**Selecting a crystal by density of states near the Fermi level from films that contain titanium**

We search 12 films that contain titanium for a density of states near the Fermi level of 0.49 states/eV per atom, within 0.03 states/eV per atom, running PBEsol in VASP on a single candidate at each step.

For each candidate, earlier calculations supply the mean nearest-neighbour distance, shown in the table that follows.

```
candidate       crystal structure                    film  mean nearest-neighbour distance (Å)
TiAl3Cu(11-20)               P3m1                   8.3 Å                               2.5561
TiAl3(111)                      –  9 Å, Al at the surface                               2.7164
TiRu2W(110)                P4/mmm                  10.4 Å                               2.5815
TiC(10-10)               P6_3/mmc                   6.2 Å                               2.0195
TiTaSi4(001)                 P2/c                   6.2 Å                               2.4541
TiPdSi2(100)               P2_1/m                   9.7 Å                               2.4352
TiAlCoCu(110)                P4mm                   9.9 Å                               2.4370
TiW2(0001)              CdI2 type                  13.7 Å                               2.6275
TiN(11-20)                WC type                   5.7 Å                               1.9848
TiTa2Ru3(101)              P4/mmm                  11.6 Å                               2.5979
Hf2TiN3(001)                 Immm                  18.7 Å                               2.1570
Ti2CN(110)                 P4/mmm                   6.4 Å                               2.0751
```

For films that contain titanium, earlier results indicate that the mean nearest-neighbour distance and the density of states near the Fermi level mostly rise together. The search therefore picks candidates by their mean nearest-neighbour distance. The first candidate is TiAl3Cu(11-20), with a density of states near the Fermi level of 0.72 states/eV per atom. The result lies above the target. We move to a smaller mean nearest-neighbour distance and take TiPdSi2(100) (2.4352 Å), which yields 0.50 states/eV per atom. This meets the target of 0.49 states/eV per atom, and the search stops after two runs.